**Setting the density of HfNbN2 (P4/mmm) by variation of strain along [100] under uniaxial stress**

Using PBEsol in CP2K, runs on HfNbN2 (P4/mmm) are made at several values of strain along [100] under uniaxial stress until the density comes to 11.317 g/cm³, within 0.005 g/cm³. The accessible settings are limited to -1, 0, +1 and +2 %, and the answer is therefore confined to these values.

The initial run at +1 % returned 11.280 g/cm³. It is known that stretching a crystal usually lowers its density. As the present value is too low, the search moved to 0 %, which gave 11.314 g/cm³. This result falls within the accepted tolerance around the target of 11.317 g/cm³. No further setting was tested.